This workflow looks for the strain along [0001] under uniaxial stress that brings the density of ZnW6SiSe6 (P-6) to 10.084 g/cm³, with a tolerance of 0.005 g/cm³. The calculations use PBE in VASP. The set of settings for which runs can be carried out is fixed to 0, +0.75, +1.5 and +2.25 %.

Starting at 0 %, the calculation returns 10.108 g/cm³. So far the value is too high. It is known that stretching a crystal usually lowers its density, and this points to +0.75 % as the next setting. The run there returns 10.081 g/cm³. With this result inside the tolerance, the workflow stops, having used two runs in total.